Searching crystals of space group C2/m that contain germanium for a crystal with a given density

Which of 12 crystals of space group C2/m that contain germanium has a density of 4.54 g/cm³, within 0.20 g/cm³? We calculate the density one candidate at a time with MACE-MPA-0 in MACE 0.3.16. The following table gives the known mean atomic mass for each candidate.

```
candidate	mean atomic mass (u)
Si3GeO8	24
Co5Si3Ge2	52
Ge3Sb2Te3Se3	98
NbMnGe4	73
Ta6WGe7	127
Co2SiGe	55
Zr2TiGeO8	36
Pd4SiGe	88
SiGe4	64
Co3PdGe4	72
Ge3SnTe2Se2	94
ZrGe3O8	36
```

Earlier results for crystals of space group C2/m that contain germanium show that those with a higher mean atomic mass mostly have a higher density, and this guides the choice.

The search begins with ZrGe3O8. Its density is 5.72 g/cm³. To bring the value down, we take Si3GeO8, a crystal with a lower mean atomic mass of 24 u. The result is 4.65 g/cm³. The result identifies this crystal as the one sought, which completes the search.